The question is which of 13 crystals of space group P-6m2 has a bulk modulus of 307 GPa, within 10 GPa. I calculate the bulk modulus with MACE-MPA-0 in MACE 0.3.16, one candidate at a time. The table below lists the volume per atom of each candidate from earlier calculations.

| candidate | volume per atom (Å³) |
|---|---|
| Tl3BrCl2 | 36.49 |
| Ba3Te2Se | 42.02 |
| HgRu4Pb | 16.46 |
| Zr2TaNbN4 | 11.39 |
| ZrTa6SiC4 | 13.53 |
| Lu2GaInO6 | 13.07 |
| Co4PtGe | 12.45 |
| CoNiRu2 | 12.51 |
| NdMn6SiGe5 | 14.77 |
| TaAlCo6 | 11.86 |
| HfTa8AlC6 | 13.08 |
| TaNb3C4 | 13.15 |
| CoNiPd | 12.78 |

Earlier results for crystals of space group P-6m2 show that those with a larger volume per atom mostly have a lower bulk modulus, and I use that to guide the choice.

My first calculation is for Ba3Te2Se and gives 30 GPa.

Since the result lies below the target, I pick TaAlCo6, whose volume per atom is smaller at 11.86 Å³. It gives 197 GPa.

The value is too low. Next is Zr2TaNbN4, with a smaller volume per atom of 11.39 Å³, and it gives 301 GPa.

This lies within the tolerance, so the search ends with this crystal after three runs.